This entry searches for the biaxial strain in the (010) plane at which NbSb2 (C2/m) has an in-plane stress of −2.119 GPa, within 0.400 GPa. All runs use PBEsol in VASP 6.6.1. Runs are available only at -1.6, -0.8, +0.8 and +1.6 %.

Run 1 at −1.6 % gives −3.901 GPa.

The value is too low, and more stretching needs more tensile stress. So +0.8 % comes next. It gives 1.756 GPa.

A straight line through the last two runs reaches the target at about −0.84 %. The nearest setting available is −0.8 %. It gives −1.894 GPa.

That is close enough to −2.119 GPa. Search done after three runs.